Search for a given minimum optical phonon frequency among crystals of space group P3m1

The search looked for a minimum optical phonon frequency of 21.40 cm⁻¹, within 3.00 cm⁻¹, among 13 crystals of space group P3m1. Each candidate was calculated in turn in SevenNet at the SevenNet-0 level.

Earlier calculations had given the bulk modulus for each candidate, listed in the table below.

| candidate | bulk modulus (GPa) |
|---|---|
| Zn3Te2Se | 45.74 |
| ZrHfSnO6 | 210.55 |
| Mg3HgSe2S2 | 47.12 |
| TiTaNb2Co8 | 212.27 |
| Hf2AlCu | 79.02 |
| Ga3CoCu | 109.55 |
| Ge7Pb | 38.82 |
| MgCo7O8 | 102.04 |
| NaCoCuS2 | 42.80 |
| InNi2AgBi | 87.27 |
| Al3CoCu | 121.07 |
| Al2Ga3InP6 | 72.09 |
| MgMnO2 | 91.84 |

In earlier results for crystals of space group P3m1, those with a higher bulk modulus tended to have a higher minimum optical phonon frequency. Candidates were chosen with this in mind.

The first candidate was NaCoCuS2, whose minimum optical phonon frequency came out as 72.85 cm⁻¹. The value lay above the target, so Ge7Pb, with a lower bulk modulus (38.82 GPa), followed. It gave 22.95 cm⁻¹. As this crystal met the target of 21.40 cm⁻¹, it was taken as the result of the search.